The biaxial strain in the (0001) plane at which the density of WMoTe4 (P-6m2) reaches 8.90 g/cm³, within 0.01 g/cm³, is sought by calculations with rev-vdW-DF2 in VASP. Calculations are available for -2.25, -1.5, -0.75 and 0 % only.

At 0 %, the first run yields 8.61 g/cm³. So far the value is too low. -1.5 % is tried next, since stretching a crystal usually lowers its density. It gives 8.80 g/cm³. From the last two runs, a straight line suggests about -2.29 %. The closest setting available is -2.25 %, which yields 8.90 g/cm³. The target of 8.90 g/cm³ is met within the tolerance, and the search is stopped.